We search 8 crystals that contain lutetium for a formation energy of −2.17 eV/atom, allowing 0.04 eV/atom either way. One candidate at a time, the formation energy is calculated with HSE06 in the unnamed code.

The table below lists the mean atomic mass of each candidate, which is already known.

```
candidate,structure,mean atomic mass (u)
LuVO4,I4_1/amd,48.3
LaLuS3,Pnma,82.0
LaLuO3,Pnma,72.4
LuScV2O8,I-4m2,37.5
Lu2GeTe,I-42d,137.5
LuGaO3,R-3c,58.5
LuScAs2O8,I-4m2,41.5
LaLu3Al4O12,Im-3m,48.2
```

Earlier results show that, for crystals that contain lutetium, the formation energy is mostly higher where the mean atomic mass is higher. This is the rule we use to pick candidates.

1. Our first calculation is for LuVO4, with a result of −3.11 eV/atom.
2. We are too low, which points to a crystal with a higher mean atomic mass. With 82.0 u, LaLuS3 fits, and it gives −2.37 eV/atom.
3. That is too low, so next we take a crystal with a higher mean atomic mass: Lu2GeTe, whose mean atomic mass is 137.5 u. It gives −0.71 eV/atom.

Here the search stops. If we follow the rule that guided it and take the results so far into account, the wanted crystal should have a mean atomic mass no lower than 82.0 u and no higher than 137.5 u. No untried candidate lies in that interval. Our closest result was for LaLuS3, which gave −2.37 eV/atom.